Using PBEsol in VASP, we search for the pressure at which the lattice parameter c of CaGeH2O4 (I-42d) equals 6.43 Å within 0.02 Å. At present, runs can be done only at 0, 3, 6 and 9 GPa.

We start at 3 GPa and obtain 6.40 Å.

So far the result is too low, and pressure usually shortens the lattice parameters. The search therefore moves to 0 GPa, giving 6.48 Å. The search ends without a match. Between the neighbouring settings 0 GPa and 3 GPa the result crosses 6.43 Å, but neither falls within tolerance. 3 GPa comes closest, with 6.40 Å, and a straight line between the two gives about 1.9 GPa.